Control of formation energy in GdScO3 (P-3m1) by share of Gd replaced by In

In this example, runs with PBE in the unnamed plane-wave code are made at different settings of share of Gd replaced by In until the formation energy of GdScO3 (P-3m1) lies within 0.05 eV/atom of -3.38 eV/atom. For this question, the available settings are 0, 25, 50, 75 and 100 % only.

At 75 %, the starting point, the result is -2.62 eV/atom. The value is above the target. Since a single point gives no direction, a second run follows at 25 %. It gives -3.10 eV/atom.

The value moved toward the target without reaching it, so we continue to 0 %. The result is -3.35 eV/atom. This is within the tolerance, so the search ends.

The following table gives the runs in the sequence in which they were carried out.

```
share replaced (%)	formation energy (eV/atom)
75	-2.62
25	-3.10
0	-3.35
```